Calculations with MS2 in VASP serve to locate the share of Hf replaced by Ti at which ZrHf3O8 (P-42m) reaches a formation energy of -3.41 eV/atom, within 0.02 eV/atom. Runs are possible at 0, 33.3, 66.7 and 100 % only, so the answer has to be one of these settings.

The search begins at 100 %, with a result of -3.23 eV/atom. Starting at the edge of the range produced a result that was too high. The search therefore continues on the one remaining side with 33.3 %, for which the calculation gives -3.55 eV/atom. A straight line through the last two runs reaches the target at about 62 %. The nearest available setting is 66.7 %, which gives -3.41 eV/atom. Here the target of -3.41 eV/atom is met within the tolerance, after three runs in total.